Aim of this experiment: find the pressure that brings the change in volume per atom of Si3Ge (R3m) to -4.048 % (tolerance 0.100 %). Method: PBEsol, as implemented in GPAW. No settings other than 1, 2, 3 and 4 GPa can be used for a run.

The first run, at 1 GPa, gives -1.103 %.

Because the opening run was made at an extreme setting and already gave a value that is too high, the search can only move in one direction. We continue with 3 GPa, which yields -3.132 %.

The last two runs, joined by a straight line, point to roughly 3.9 GPa. At 4 GPa, the nearest setting available, the result is -4.070 %.

That is close enough to the target, and no further run is needed.